This search concerned the biaxial strain in the (0001) plane needed for MgZnO2 (R-3m) to reach a strain normal to the plane of -0.898 %, within 0.090 %. The strain normal to the plane was calculated with PBE, using Quantum ESPRESSO. Runs could be performed only at -1.5, -0.75, +0.75 and +1.5 %.

The first run, at +0.75 %, gave -0.426 %. The result up to this point had been too high. As a crystal that is stretched in a plane usually gets thinner across it, +1.5 % lay on the side that should correct this, and it gave -0.854 %. This was within the tolerance, and the search ended there.